Using biaxial strain in the (001) plane to adjust the density of Ni2SiGe (Pmc2_1)

The question is this. At which biaxial strain in the (001) plane does the density of Ni2SiGe (Pmc2_1) reach 7.328 g/cm³, within 0.020 g/cm³? We answer it with calculations using PET-MAD-S 1.6 in UPET 0.3.1. Only a fixed set of settings can be run: -3, -1.5, 0, +1.5 and +3 %.

The search begins at 0 %, and this run gives 7.177 g/cm³. Here the result is too low. Since stretching a crystal usually lowers its density, we can tell where to look rather than guess. The next run uses -3 %, and it yields 7.367 g/cm³.

The target is now enclosed by the runs at -3 % and 0 %. We pick -1.5 % in between and obtain 7.273 g/cm³. No available setting meets the target. Between the neighbours -3 % and -1.5 % the result crosses 7.328 g/cm³, but both miss it by more than the tolerance. The nearer one is -3 %, which gives 7.367 g/cm³. Drawing a straight line between them, we would expect the target at about -2.4 %.